PBEsol calculations in the unnamed code are used to find, among 9 crystals that contain lead, one with an elastic constant C33 of 271 GPa. A result within 8 GPa counts as a match. Candidates are calculated one by one. Earlier calculations provide these values of the formation energy:

| candidate | formation energy (eV/atom) |
|---|---|
| La5Pb3Br (P6_3/mcm) | -0.916 |
| CuPbAs (P4_2/mmc) | 0.282 |
| NaLaPb2O6 (P4/mmm) | -1.568 |
| TaFePb2O6 (P4/mmm) | -1.807 |
| Sn2PbSe2S (P3m1) | -0.482 |
| ZnNiPb2 (P-3m1) | 0.062 |
| Ti2SnPbO6 (P4/mmm) | -2.324 |
| SnPb6S7 (R-3m) | -0.549 |
| Ba2ZrPbO6 (P4/mmm) | -2.568 |

For crystals that contain lead, the elastic constant C33 mostly falls as the formation energy rises. Earlier results show this. The choice of the next candidate follows it. Starting with CuPbAs gives 54 GPa. This is too low. A crystal with a lower formation energy is next: TaFePb2O6, with -1.807 eV/atom. It gives 148 GPa. Below the target. The search turns to Ba2ZrPbO6, whose formation energy is -2.568 eV/atom, a lower value. Its result is 272 GPa. That is close enough to 271 GPa. This crystal is the one looked for.